Target: formation energy of Cs2LiSbBr6 (Amm2) equal to -1.18 eV/atom, tolerance 0.01 eV/atom. Variable: share of Br replaced by I. Method: PBE. Program: GPAW. Runs are available only at the following settings: 0, 16.7, 66.7, 83.3 and 100 %.

Run 1, at 66.7 %: -1.20 eV/atom. Since the value falls short of the target and a single point gives no slope, a run at 16.7 % follows. Result: -1.33 eV/atom.

Reversing direction, the run at 83.3 % gives -1.15 eV/atom. The search ends without a setting that satisfies the tolerance. Adjacent settings 66.7 % and 83.3 % bracket the target of -1.18 eV/atom, but both miss it by more than the tolerance. 66.7 % comes closest, with -1.20 eV/atom. By linear interpolation, the target would be reached at about 73 %.